The search looked for an elastic constant C12 of 27 GPa, within 4 GPa, among 10 crystals of space group R-3m. Each candidate was calculated in turn in UPET at the PET-OMat-S level. The following table lists the volume per atom of every candidate, as obtained in earlier calculations.

| candidate | volume per atom (Å³) |
|---|---|
| ZnSnTe2 | 28.04 |
| CoAgW4 | 16.43 |
| Pb5SeS4 | 27.63 |
| LaNbC2 | 14.80 |
| Zr2FeAu3 | 18.05 |
| K4BeSb2 | 41.30 |
| In2Fe3 | 16.07 |
| Ni3Pb2 | 17.06 |
| K4CuP2 | 34.02 |
| ZnAl4 | 16.22 |

Among crystals of space group R-3m, a larger volume per atom had mostly gone with a lower elastic constant C12 in earlier results. The choice was guided by this.

For the first candidate, K4BeSb2, the result was 9 GPa. The result was too low, so a crystal with a smaller volume per atom was taken next: K4CuP2, whose volume per atom is 34.02 Å³. It gave 12 GPa. Too low. The search moved to a smaller volume per atom and chose Pb5SeS4, at 27.63 Å³, which gave 25 GPa. With this result the crystal sought was found, and no further candidates were calculated.